Target: a minimum optical phonon frequency of 447.8 cm⁻¹ ± 0.6 cm⁻¹ for BN (wurtzite). Parameter varied: biaxial strain in the (0001) plane. Method: PET-OMAD-S, UPET 0.3.1. No setting other than -0.75, 0, +0.75 and +1.5 % can be used in the runs.

Run 1, at 0 %, gives 446.4 cm⁻¹.

Below target, direction unknown. Second run at +1.5 %: 434.7 cm⁻¹.

Since the last step increased the distance to the target, the search turns to the other side, at -0.75 %, where the result is 447.9 cm⁻¹.

This is within the tolerance, and the search ends.

Interpolation between runs: exactly 447.8 cm⁻¹ at about -0.700 %.